**LaMoP3 (Ama2): setting the volume per atom by pressure**

The aim is to find the pressure at which the volume per atom of LaMoP3 (Ama2) reaches 21.60 Å³, to within 0.20 Å³. Calculations with PBEsol in SIESTA 5.4.2 are used for this. Runs can be performed only at 0, 1, 2 and 4 GPa.

The first run, at 0 GPa, gives 23.46 Å³.

Current value: too high. As pressure lowers the volume per atom, the search turns to 1 GPa, which returns 22.74 Å³.

From the last two runs, a linear estimate places the target at roughly 2.6 GPa. The run at 2 GPa, the nearest setting, yields 21.51 Å³.

The result is close enough to the target, and no further runs are needed.

All runs described above are listed below in the order in which they were carried out.

```
pressure (GPa)  volume per atom (Å³)
0                              23.46
1                              22.74
2                              21.51
```